The task is to find the pressure that gives V2O5 (Pmmn) a lattice parameter c of 4.26 Å within 0.01 Å. Each run is a PET-OMat-S+D3(BJ) calculation in UPET 0.3.1. Runs are restricted to the following settings: 0, 0.5, 1 and 2 GPa.

The first run is at 0 GPa and gives 4.31 Å. So far the value is too high. The next setting follows from the fact that pressure usually shortens the lattice parameters, which points to 1 GPa. Its result is 4.23 Å. Drawing a straight line through the last two results gives roughly 0.63 GPa. The next run is at 0.5 GPa, the nearest available setting, and gives 4.27 Å. That result is within the tolerance of the target, which ends the search.